One candidate at a time, LDA calculations in CP2K 2026.2 give the minimum direct gap of 15 crystals of space group Cm that contain sulfur, until one reaches 0.39 eV within 0.04 eV. The crystal structures were relaxed beforehand with a different method, PBE+D3(BJ). The mean atomic mass of each candidate is already known and is listed below.

| candidate | mean atomic mass (u) |
|---|---|
| Sb4Te4SeS | 110.85 |
| In2SeS | 85.17 |
| Sc2Sb2Te3S3 | 81.24 |
| Ga3Se2S | 66.53 |
| In6TeSe4S | 97.04 |
| Mo2TeS3 | 69.28 |
| AlGaIn4Se3S3 | 74.09 |
| GaIn5Se5S | 89.23 |
| Mo4Se7S | 80.72 |
| GaIn2Se2S | 81.56 |
| Ga2In4Se5S | 85.47 |
| MoSeS | 68.99 |
| Bi2Sb2Te3S3 | 114.05 |
| In6TeSe2S3 | 89.22 |
| In3TeSeS | 97.18 |

In crystals of space group Cm that contain sulfur, the minimum direct gap is mostly smaller when the mean atomic mass is higher, as earlier results show. The search uses this trend to pick candidates. The search starts with GaIn5Se5S, which gives 0.23 eV. Too low. The next candidate, Ga2In4Se5S, has a lower mean atomic mass of 85.47 u and gives 0.24 eV. To raise the result, the search moves to a lower mean atomic mass, choosing Sc2Sb2Te3S3 (81.24 u). Its result is 0.80 eV. Drawing a straight line through the last two results places the target near a mean atomic mass of 84.34 u. Next is In2SeS (85.17 u), which gives 0.24 eV. Linear estimate from the last two results: a mean atomic mass of about 84.12 u. Nearest candidate left: GaIn2Se2S, with 81.56 u, giving 0.39 eV. The value meets the target 0.39 eV within the tolerance, so this crystal is the result of the search.